At which biaxial strain in the (001) plane does the maximum zone-centre phonon frequency without LO shift of CuAuPd4Sn2 (Pmmm) reach 185.0 cm⁻¹, within 2.0 cm⁻¹? I answer this with PET-OMat-S calculations in UPET. The available settings are -4.5, -3, -1.5 and 0 %, and I have no runs between them.

I start at -1.5 %, which gives 194.5 cm⁻¹.

This is above the target, and one run does not show which way to move. A second run at -4.5 % gives 218.2 cm⁻¹.

A linear estimate gives about -0.3 %. The nearest setting to that is 0 %, where the result is 184.1 cm⁻¹.

This result is within the tolerance, which ends the search after three runs.